Among 11 crystals of space group P-4m2 that contain carbon, one is to be found whose mean nearest-neighbour distance equals 2.134 Å within a tolerance of 0.020 Å. The candidates are calculated one after another, with GFN1-xTB in tblite. Values of mean atomic mass, already available for all candidates, are listed here.

```
candidate  mean atomic mass (u)
Ge3C                      57.48
GeC3                      27.17
GeSnC14                   22.47
SiC3                      16.03
NbSi3C4                   28.15
SiGeC6                    21.60
VSi5C6                    21.95
Si2GeC                    35.20
GeSiC2                    31.18
TiSi3C4                   22.52
Si6GeSn4C                 60.67
```

Among crystals of space group P-4m2 that contain carbon, a higher mean atomic mass has mostly been found to go with a larger mean nearest-neighbour distance. The choice of candidates is guided accordingly.

A first calculation is made for GeSiC2, giving 1.951 Å. Since the result falls short of the target, the next candidate should have a higher mean atomic mass. Si2GeC is chosen (35.20 u), and 2.125 Å is obtained. Since the target of 2.134 Å is met within the tolerance, this crystal is taken as the answer.